Setting the band gap of HfSe2 (CdI2 type) through the choice of number of layers

Which number of layers gives HfSe2 (CdI2 type) a band gap of 0.29 eV, within 0.01 eV? Runs with LDA in SIESTA settle it. Before the property calculations, each structure was relaxed with PBE+D3(BJ). Only 1, 2, 3 and 4 layers are available as settings for the runs.

Starting point: 3 layers, giving 0.32 eV. Too high. With a single point the direction is unknown, so we try 2 layers, which gives 0.36 eV. That moved away from the target. We switch to the other side, 4 layers, and get 0.29 eV. That meets the target 0.29 eV within the tolerance. Search complete after three runs.